We search for the strain along [110] under uniaxial stress that brings the minimum direct gap of MgF2 (rutile) to 11.09 eV within 0.01 eV, using G0W0@PBE in VASP 6.6.1. The crystal structures come from an earlier relaxation with PBE. The available runs cover -0.8, 0, +0.8 and +1.6 % and no settings in between.

Starting at 0 %, the result is 11.12 eV. The value exceeds the target. A single run gives no direction, so we try +1.6 % next and get 11.05 eV. A linear estimate from the last two results points to roughly +0.69 %, so the next run goes to +0.8 %, the closest available setting, and returns 11.09 eV. This lies within the tolerance around the target of 11.09 eV, so the search stops after three runs.